A screen of crystals of three elements by minimum direct gap

Which of 11 crystals of three elements has a minimum direct gap of 3.334 eV, within 0.200 eV? The minimum direct gap is calculated for one candidate at a time. The calculations use HSE06@PBE in GPAW 26.7.0. The structures came from an earlier relaxation. That relaxation used r2SCAN. The table below shows the known mean atomic mass of each candidate.

```json
[
  {"candidate": "Si11GeN16", "structure": "P1", "mean atomic mass (u)": 22},
  {"candidate": "Zn2SnO4", "structure": "Imma", "mean atomic mass (u)": 45},
  {"candidate": "Zn3Te2Se", "structure": "C222", "mean atomic mass (u)": 88},
  {"candidate": "TlGeI3", "structure": "R3m", "mean atomic mass (u)": 132},
  {"candidate": "ZnAu2O4", "structure": "I4_1/a", "mean atomic mass (u)": 75},
  {"candidate": "Hf3Ge3N8", "structure": "P-6", "mean atomic mass (u)": 62},
  {"candidate": "SiGeO4", "structure": "F-43m", "mean atomic mass (u)": 27},
  {"candidate": "LiGaO2", "structure": "I4_1/amd", "mean atomic mass (u)": 27},
  {"candidate": "K3Sb2Cl9", "structure": "P321", "mean atomic mass (u)": 49},
  {"candidate": "KBiO2", "structure": "R-3m", "mean atomic mass (u)": 70},
  {"candidate": "AlPO4", "structure": "P3_121", "mean atomic mass (u)": 20}
]
```

Earlier results for crystals of three elements show a trend. Those with a higher mean atomic mass mostly have a smaller minimum direct gap. This guides the choice.

The search begins with Zn3Te2Se. The minimum direct gap is 1.147 eV. Too low. The next candidate needs a lower mean atomic mass. That is K3Sb2Cl9, at 49 u. Its result is 3.393 eV. This crystal meets the target of 3.334 eV. The search is complete.